The aim is to find, among 9 crystals of space group R3m, one with an elastic constant C44 of 31.59 GPa (tolerance 0.60 GPa). Candidates are calculated one by one using PET-OMAD-S in UPET 0.3.1.

Earlier calculations give the following values of mean nearest-neighbour distance for the candidates:

<table>
<tr><th>candidate</th><th>mean nearest-neighbour distance (Å)</th></tr>
<tr><td>Ga5SbAs2P2</td><td>2.41</td></tr>
<tr><td>Si5Ge4Sn</td><td>2.41</td></tr>
<tr><td>ScTiCN</td><td>2.16</td></tr>
<tr><td>CdSnAsP</td><td>2.56</td></tr>
<tr><td>Al5As2P2N</td><td>2.25</td></tr>
<tr><td>Ga4In3As5N2</td><td>2.30</td></tr>
<tr><td>Zn4Te3Se</td><td>2.56</td></tr>
<tr><td>Al3GaSb2As2</td><td>2.52</td></tr>
<tr><td>RbLaAsCl</td><td>3.07</td></tr>
</table>

The choice was guided by earlier results for crystals of space group R3m: where the mean nearest-neighbour distance is larger, the elastic constant C44 is mostly lower.

1. The first candidate is CdSnAsP, with an elastic constant C44 of 18.54 GPa.
2. To bring the value up, a candidate with a smaller mean nearest-neighbour distance is needed. Al3GaSb2As2, whose mean nearest-neighbour distance is 2.52 Å, gives 27.77 GPa.
3. With the result too low, the next choice is Ga5SbAs2P2, which has a smaller mean nearest-neighbour distance (2.41 Å). The calculation gives 32.18 GPa.

As this is close enough to the target of 31.59 GPa, no further crystals were examined.